Finding the biaxial strain in the (0001) plane that gives V2SeS3 (P-6m2) a target maximum atomic spin moment

Problem: find the biaxial strain in the (0001) plane for which the maximum atomic spin moment of V2SeS3 (P-6m2) is 1.01 μB, within 0.01 μB. Method: calculations with r2SCAN+rVV10, carried out in VASP 6.6.1. The structures used here come from an earlier relaxation with PBE+D3(BJ). Runs are possible at -1.5, 0, +1.5 and +3 % and at no other setting.

We start at +1.5 %. The result is 1.04 μB. The value is above the target. With only one run, the direction is not yet known, so we try -1.5 % as well and obtain 0.98 μB. The linear estimate from the last two runs is about 0.0 %. The closest setting we can use is 0 %, and there the result is 1.01 μB. This is within the tolerance of the target, so the search ends here.